Adjusting the share of Hf replaced by Zr to reach a target volume per atom in HfN (rock salt)

At which share of Hf replaced by Zr does the volume per atom of HfN (rock salt) reach 12.290 Å³, within 0.030 Å³? To answer this I ran calculations with SevenNet-0 in SevenNet 0.13.0. Please keep in mind that the runs are restricted to 0, 25, 50, 75 and 100 %.

I began at 50 %, which gave 11.998 Å³. The result is too low, but a single run cannot indicate the direction. A second run at 100 % gave 12.293 Å³. As this is within the tolerance, no further runs were needed. The search took two runs in total. Interpolating between the runs, exactly 12.290 Å³ would be reached at about 99.5 %.